**Which of the crystals of space group R3c has the wanted longitudinal speed of sound**

Among 9 crystals of space group R3c, I searched for one with a longitudinal speed of sound of 6.18 km/s, to within 0.20 km/s, calculating candidates one by one with PBEsol in VASP 6.6.1. From earlier calculations I already have the volume per atom for every candidate, listed below.

```
candidate  volume per atom (Å³)
Au3PS3                    20.35
HfZnO3                    11.41
YGaO3                     11.23
AlInS3                    19.25
CdTiO3                    11.24
CuSiO3                     8.43
CsGeF3                    20.86
AlInO3                    10.21
AlInSe3                   22.67
```

Earlier results for crystals of space group R3c show that those with a larger volume per atom mostly have a lower longitudinal speed of sound. I use this to guide the choice.

My first calculation is for AlInO3. The result is 7.17 km/s.

To bring the value down I go to a larger volume per atom: HfZnO3 at 11.41 Å³ gives 5.89 km/s.

Drawing a straight line through the two most recent results, the target corresponds to a volume per atom of roughly 11.14 Å³. Of the candidates left, YGaO3 (11.23 Å³) is nearest, and its result is 6.23 km/s.

This crystal meets the target within the tolerance, and I stopped after three runs.